# Searching crystals that contain arsenic for a given density

Among 11 crystals that contain arsenic, one is sought whose density is 4.68 g/cm³, within 0.20 g/cm³. Each candidate is calculated in turn, using AM05 in VASP. The candidates and their known values of mean atomic mass are shown below.

| candidate | structure | mean atomic mass (u) |
|---|---|---|
| CaSiAs2 | I-42d | 54.50 |
| NbAs2 | C2/m | 80.92 |
| CdSiAs2 | I-42d | 72.58 |
| B4AsP2N | Amm2 | 24.26 |
| Li9Sb2As | Cmcm | 31.74 |
| Ga3AsP2 | P3m1 | 57.67 |
| RuAs2 | Pnnm | 83.64 |
| In3AsP2 | P3m1 | 80.22 |
| GeBiAsTe4 | I-4m2 | 123.85 |
| NbAsSe4 | Cmmm | 80.62 |
| Al3AsP2 | P3m1 | 36.30 |

Among crystals that contain arsenic, the mean atomic mass and the density mostly rise together. So a higher mean atomic mass points to a higher density. This guides the next choice.

The first calculation is for In3AsP2. Its density is 5.04 g/cm³. This lies above the target. A crystal with a lower mean atomic mass is tried next: CdSiAs2, at 72.58 u. The result is 5.05 g/cm³. The result for CdSiAs2 moved away from the target. This goes against the rule of thumb. So the mean atomic mass is not all that counts. The search goes on. Since we are above the target, the next candidate should have a lower mean atomic mass. We choose Ga3AsP2, whose mean atomic mass is 57.67 u, and get 4.57 g/cm³. The value is close enough to 4.68 g/cm³. This crystal is therefore the answer.